# Selecting among crystals that contain arsenic by volume per atom

Which of 12 crystals that contain arsenic has a volume per atom of 16.76 Å³, within 0.50 Å³? To answer this, the volume per atom is calculated with PBEsol in VASP for one candidate after another. The known mean atomic mass of all candidates is listed below.

| candidate | mean atomic mass (u) |
|---|---|
| AlGa3In2Sb3As3 (Cm) | 87.99 |
| Na4Zn4Sb2AsP (I4mm) | 58.57 |
| Ba2Mn3As2O2 (I4/mmm) | 69.04 |
| Ga3InAs2N2 (Pm) | 62.73 |
| SrCdAsCl (Pmm2) | 77.60 |
| LiAg2As (Heusler) | 74.40 |
| Sb3As (R-3m) | 110.05 |
| Co2W2BAs (Pmn2_1) | 95.21 |
| FeNiAs4 (R-3m) | 69.04 |
| In6SbAs2P3 (P-4m2) | 87.79 |
| Al4Ga2Sb3As3 (Cm) | 69.79 |
| In3AgAs2Te2 (P-4m2) | 107.17 |

Since earlier results for crystals that contain arsenic mostly pair a higher mean atomic mass with a larger volume per atom, the mean atomic mass of each candidate serves as a guide to its volume per atom. We start with LiAg2As, which gives 16.20 Å³. The result is below the target. We therefore move to a crystal with a higher mean atomic mass, namely In6SbAs2P3 (87.79 u), which gives 27.77 Å³. A linear estimate puts the target at a mean atomic mass of about 75.05 u. Of the remaining crystals, SrCdAsCl comes closest with 77.60 u, and its calculation gives 25.83 Å³. Summary of the search: no match was found. The mean atomic mass of the wanted crystal is expected to lie between 74.40 u and 77.60 u, based on the values obtained so far and the selection rule. The untried candidates all fall outside this range. The closest computed value is 16.20 Å³, for LiAg2As.